### Adjusting the biaxial strain in the (001) plane to set the mean nearest-neighbour distance of AlGaIn2N4 (Cm)

Calculations with SevenNet-l3i5 in SevenNet 0.13.0 were made to find at which biaxial strain in the (001) plane the mean nearest-neighbour distance of AlGaIn2N4 (Cm) would come to 2.0026 Å, with a tolerance of 0.0010 Å. No settings other than -1, 0, +1 and +2 % could be used for the runs.

A first run was made at 0 %. It gave 1.9959 Å. The value obtained so far was too low. Since stretching a crystal usually moves its atoms apart, the next run used +2 %, which gave 2.0089 Å. By a linear estimate through the last two points, the target lay at about +1.0 %. At +1 %, the nearest setting that could be used, the result was 2.0024 Å. This lay within the tolerance of the target, and the search ended there after three runs.